Determination of the strain along [001] under uniaxial stress required for a target mean nearest-neighbour distance in WMo3N4 (Imm2)

The aim was to identify the strain along [001] under uniaxial stress at which WMo3N4 (Imm2) has a mean nearest-neighbour distance of 2.159 Å, within 0.001 Å. To this end, PET-MAD-S 1.6 calculations were carried out with UPET 0.3.1. Only the settings -3.6, -2.4, -1.2 and 0 % could be sampled in the calculations.

The search was started at 0 %, where 2.164 Å was found. The value obtained so far was too high. Since stretching a crystal usually moves its atoms apart, the search moved to -2.4 %, which gave 2.153 Å. The target is reached at about -1.1 % according to a straight line through the last two results. At -1.2 %, the closest available setting, 2.159 Å was found. This result agrees with the target within the tolerance, so that no further runs were required.